Dependence of the volume per atom of MoS2 (P6_3/mmc) on strain along [1-100] under uniaxial stress

At which strain along [1-100] under uniaxial stress does the volume per atom of MoS2 (P6_3/mmc) come to 17.102 Å³, within 0.020 Å³? This is determined from LDA calculations carried out in CP2K 2026.2. Within the present scheme, calculations are possible exclusively at -1.6, -0.8, 0, +0.8 and +1.6 %.

The search begins at 0 %, where the value is 16.930 Å³.
The current value is too low. It is known that stretching a crystal usually gives it more volume. The search therefore moves to +0.8 %, which yields 17.011 Å³.
From a linear estimate based on the last two runs, the target lies at about +1.70 %. The next run is therefore made at +1.6 %, the nearest available setting, and gives 17.093 Å³.
With this result inside the tolerance, the search ends.

The table below lists every run from the preceding description, ordered by time of execution.

```
strain (%)	volume per atom (Å³)
0	16.930
0.8	17.011
1.6	17.093
```